The goal is to find the strain along [110] under uniaxial stress at which the minimum direct gap of CdCu2SiTe4 (I-42m) comes to 1.22 eV, give or take 0.01 eV. The tool for this is HSE06, run in VASP. A separate method, PBEsol, was used to relax the structures first. The calculations could be run only at 0, +0.8, +1.6 and +2.4 %.

We start at 0 %. The result is 1.25 eV.

The first run sat at one end of the range of settings, and its result came out too high. That leaves settings on one side only. The next run, at +1.6 %, gives 1.17 eV.

The last two runs define a straight line. It hits the target at roughly +0.60 %. At +0.8 %, the nearest setting, the value is 1.21 eV.

This meets the target closely enough, and the search ends.